### Picking a crystal from the films that contain indium by its ionisation energy

Using PBE in VASP, I compute the ionisation energy of one candidate after another among 11 films that contain indium until one is at 5.332 eV to within 0.060 eV. Earlier calculations give the following band gaps for the candidates:

| candidate | crystal structure | film | band gap (eV) |
|---|---|---|---|
| Cs2ScInF6(110) | Fm-3m | 13.4 Å | 3.68 |
| LiInSe2(010) | Pna2_1 | 8.6 Å | 1.86 |
| Al2GaIn2As5(11-20) | R3m | 6.3 Å | 0.47 |
| Al2Ga2InSb5(100) | Imm2 | 6.7 Å | 0.19 |
| GaIn5P6(10-10) | P31m | 18.7 Å | 0.98 |
| Sc3InN4(010) | C2/m | 8.1 Å | 0.41 |
| GaIn4Sb5(11-20) | R3m | 9.3 Å | 0.71 |
| GaInS3(010) | Cm | 7.6 Å | 1.68 |
| Ga2InAs3(11-20) | P3m1 | 8.3 Å | 0.97 |
| AlIn2As2P(11-20) | P3m1 | 4.2 Å | 1.79 |
| InAlN2(100) | Pna2_1 | 5.8 Å | 1.23 |

I go by a trend among films that contain indium: a larger band gap usually comes with a higher ionisation energy. Starting with LiInSe2(010), I get an ionisation energy of 6.016 eV. The result is above the target, so I picked Ga2InAs3(11-20), with a smaller band gap of 0.97 eV. Result: 4.946 eV. The linear estimate from the last two results is a band gap of about 1.29 eV. The closest remaining candidate is InAlN2(100), at 1.23 eV, which gives 5.342 eV. This is within tolerance, so the search ends here after three runs.